Among 12 crystals of space group Fm-3m, one with an elastic constant C12 of 21.55 GPa, within 3.00 GPa, is sought. Candidates are calculated one at a time with r2SCAN in GPAW.

The table lists the volume per atom for each candidate, taken from earlier calculations.

```
candidate   volume per atom (Å³)
K3Bi                        39.3
Rb2PtI6                     41.0
Zn6Mo                       15.8
Cs2AgBiBr6                  36.6
K2PtCl6                     25.7
Li6MnCl8                    18.2
Cs2PtI6                     43.1
Rb2PtCl6                    27.3
Rb2SnCl6                    29.0
LiAg7                       17.0
Rb2PbCl6                    30.0
Cs2PtCl6                    30.3
```

Earlier results for crystals of space group Fm-3m link volume per atom and elastic constant C12: where the volume per atom is larger, the elastic constant C12 is mostly lower. This rule guides the search. The first candidate is Zn6Mo, and its elastic constant C12 comes out as 87.71 GPa. That lies above the target. Choosing a larger volume per atom leads to K3Bi, at 39.3 Å³, which gives 12.15 GPa. A linear estimate puts the target near a volume per atom of 36.4 Å³, so Cs2AgBiBr6, the nearest remaining at 36.6 Å³, comes next. The result is 16.19 GPa. A straight line through the last two results puts the target at a volume per atom of about 33.0 Å³. Of those left, Cs2PtCl6 comes nearest (30.3 Å³), and it gives 9.12 GPa. The result for Cs2PtCl6 moved away from the target, against the rule of thumb, so volume per atom is not all that counts. The search goes on. Since the value is too low, K2PtCl6 follows, with its smaller volume per atom of 25.7 Å³. The result is 13.81 GPa. By a straight line through the last two results, the target lies at a volume per atom of roughly 18.1 Å³. Next is Li6MnCl8 (18.2 Å³), with a result of 19.61 GPa. This crystal meets the target within the tolerance, which ends the search.